Effective hole mass across crystals of three elements

Search among 15 crystals of three elements for one with an effective hole mass of 0.422 mₑ, with a tolerance of 0.060 mₑ. The effective hole mass of each candidate is calculated in turn, with PBE in VASP. Band gaps for each candidate, from earlier calculations:

```
candidate  structure  band gap (eV)
Sc4InN5         C2/m            0.7
Y2Mg3As4       P-43m            1.3
Nb2PbO6           R3            2.7
Al4SbAs3        Amm2            0.7
Mg4ZnO5       I4/mmm            2.6
Ca2ZnN2       I4/mmm            0.8
YbZnS2          R-3m            2.2
Ba3AlAs3        Cmce            0.7
Sc2BiN3         Immm            0.5
LaTeBr          Pnma            0.7
Ge5SnN8         R-3m            1.0
AlInS3          C2/m            0.9
GaSbSe3           Cc            1.1
Na3BiSe3       P2_13            1.8
InAgS2         I-42d            0.3
```

Previous data on crystals of three elements link a larger band gap to a larger effective hole mass in most cases, and that steers which candidate comes next. For AlInS3, the first candidate, the calculated effective hole mass is 0.357 mₑ. Too low. Next is GaSbSe3, which has a larger band gap (1.1 eV), giving 1.188 mₑ. Too high. Next is Ge5SnN8, which has a smaller band gap (1.0 eV), giving 0.827 mₑ. Search closed without a result. The target was 0.422 mₑ, and from the completed runs and the search rule the band gap needed falls between 0.9 eV and 1.0 eV. For the candidates still untried, every band gap lies outside that range. AlInS3's result of 0.357 mₑ came closest.